Exercise: which of 15 crystals that contain platinum has a density of 9.20 g/cm³, within 0.30 g/cm³? The density is calculated with PBEsol in GPAW, one candidate at a time.

The mean atomic mass of each candidate is already known:

```
candidate,structure,mean atomic mass (u)
ZnAl2Pt,P-3m1,78.6
NiCu8Pt3,Pmmm,96.0
PtPb,NiAs type,201.1
FePt3Si4,R3,94.2
TiPtSiGe,Pm,85.9
V2NiPtSi2,R3m,68.6
PtRu3,Imm2,124.6
LaPt2,cubic Laves,176.4
NbPt2Mo5,P-4m2,120.4
Fe2PdPt,Pmmm,103.3
LiPtRhBi,F-43m,128.5
VPt,CsCl type,123.0
ZrHfAlPt,F-43m,122.9
Mn2CuPt,F-43m,92.1
In2Pt8Te,P4/mmm,174.4
```

Earlier results for crystals that contain platinum show mean atomic mass and density mostly rising together: a higher mean atomic mass, a higher density. The next candidate is chosen accordingly.

First, NiCu8Pt3. Its density comes out as 12.92 g/cm³.

Since the value is too high, V2NiPtSi2 follows, its mean atomic mass being lower at 68.6 u. It yields 7.76 g/cm³.

A straight line through the last two results puts the target at a mean atomic mass of about 76.2 u. Of the crystals left, ZnAl2Pt comes nearest (78.6 u), and it gives 7.54 g/cm³.

The value for ZnAl2Pt is further off than before, against the rule of thumb. Mean atomic mass is not all that matters, and the search continues. Since the value is too low, FePt3Si4 follows, its mean atomic mass being higher at 94.2 u. It yields 11.61 g/cm³.

By a straight line through the last two points, the target needs a mean atomic mass near 85.0 u. TiPtSiGe, with 85.9 u, is closest among the rest and yields 9.09 g/cm³.

The search ends here: this crystal is the one sought, after five runs.